Exercise: at which biaxial strain in the (001) plane does the density of NbGaO4 (Cmmm) reach 5.548 g/cm³, within 0.006 g/cm³? We answer this with calculations using PET-OMat-S+D3(BJ) in UPET. The allowed settings are 0, +0.5, +1 and +1.5 %. We cannot run a calculation at any other setting.

At 0 %, the first calculation gives 5.590 g/cm³.

The value so far is too high. We know that stretching a crystal usually lowers its density. So the next setting is +0.5 %, on the side this points to. It gives 5.549 g/cm³.

This value is close enough to the target of 5.548 g/cm³. The search stops here.